**Tuning the density of FeNi3 (Cu3Au type) by biaxial strain in the (001) plane**

Which biaxial strain in the (001) plane gives FeNi3 (Cu3Au type) a density of 8.81 g/cm³, within 0.03 g/cm³? Runs with PET-OMat-S in UPET settle it. The available settings are -4.5, -3, -1.5 and 0 %, and no others can be run.

At 0 % the result is 8.75 g/cm³. So far the result is too low. Because stretching a crystal usually lowers its density, the search moves to -1.5 %, which gives 8.89 g/cm³. No available setting reaches 8.81 g/cm³ within the tolerance. The results for -1.5 % and 0 %, which are neighbours, enclose it. Of these, 0 % is closer, giving 8.75 g/cm³. Drawing a straight line between them, the target is met near -0.6 %.